**The volume per atom of crystals of space group I422 and the closest match to a target**

A volume per atom of 13.8 Å³, within 0.5 Å³, is the target for a search among 10 crystals of space group I422. The calculations use r2SCAN in VASP 6.6.1, one candidate after another.

The mean atomic mass of the candidates, known in advance, is listed below.

| candidate | mean atomic mass (u) |
|---|---|
| Al4CoPt | 60.3 |
| Sr2Hf2TeO5 | 74.0 |
| Al4CuPt | 61.1 |
| LuGa3Te4 | 111.8 |
| AuPdPb4 | 188.7 |
| Al4CuRu | 45.4 |
| CsLiSn4Cl10 | 60.6 |
| KLiSn4Cl10 | 54.7 |
| Al4CoNi | 37.6 |
| YIn3Te4 | 118.0 |

The search is guided by a trend seen in earlier results for crystals of space group I422: where the mean atomic mass is higher, the volume per atom is mostly larger as well.

First comes KLiSn4Cl10. Its volume per atom is 26.9 Å³.

The result is too high. A crystal with a lower mean atomic mass follows, Al4CoNi at 37.6 u, and gives 13.7 Å³.

This crystal meets the target of 13.8 Å³ within the tolerance and is the one that was looked for.